The question addressed here is at which thickness of a film with (100) faces the band gap of GaAlP2 (P-4m2) comes to 1.045 eV, allowing a deviation of 0.005 eV. Calculations with PBE, run in Quantum ESPRESSO 7.5, are used to answer it. Because runs are possible only at 5.8, 9.7, 13.6 and 17.5 Å, any setting outside this list lies beyond what the data set can address.

A first calculation at 5.8 Å returns 0.533 eV.

The search began at one end of the settings, where the result turned out too low. Only one direction was left open after that, and the following run, at 13.6 Å, gave 1.057 eV.

The target now lies between the results at 5.8 Å and 13.6 Å, so the next run is at 9.7 Å, between the two, and gives 1.044 eV.

This meets the target of 1.045 eV within the tolerance, and the search stopped after three runs in total.